At which biaxial strain in the (001) plane does the minimum direct gap of HfO2 (rutile) reach 4.58 eV, within 0.01 eV? Calculations with LAK in VASP answer this. All calculations use structures relaxed earlier with PBE. Calculations are available only at -2, -1, 0, +1 and +2 %.

The first run, at -1 %, gives 4.65 eV. Since the result is too high and the direction is not yet known, a second run at 0 % follows, giving 4.57 eV. The result is within the tolerance, so the search stops here, after two runs. Exactly 4.58 eV lies at about -0.12 %, by interpolation between runs.